### Adjusting biaxial strain in the (100) plane to reach a target mean nearest-neighbour distance for Zn2SeS (P-4m2)

To identify the biaxial strain in the (100) plane giving a mean nearest-neighbour distance of 2.4058 Å (tolerance 0.0020 Å) for Zn2SeS (P-4m2), we performed Stillinger-Weber calculations in LAMMPS at several settings. Runs are available at -1.5, 0, +1.5 and +3 % and at no other settings.

The first run, at -1.5 %, gives 2.3742 Å. The value obtained so far is too low. Since stretching a crystal usually moves its atoms apart, the next run was made at +1.5 %, which gives 2.3973 Å. From the last two runs, a linear estimate puts the target at approximately +2.6 %. At +3 %, the closest available setting, the value is 2.4070 Å. This lies within the tolerance, and the search ends here.